The target is a volume per atom of 12.156 Å³ for TiNbO4 (I-4m2), within 0.004 Å³, and the setting to find is the biaxial strain in the (001) plane. The runs used PBEsol in Quantum ESPRESSO. Settings other than -1.2, 0, +1.2 and +2.4 % cannot be run.

The first setting is 0 %. The result is 12.136 Å³.

The value so far is too low. Since stretching a crystal usually gives it more volume, the next run was +1.2 %, which gave 12.156 Å³. That is within the tolerance of the target, so the search ends here.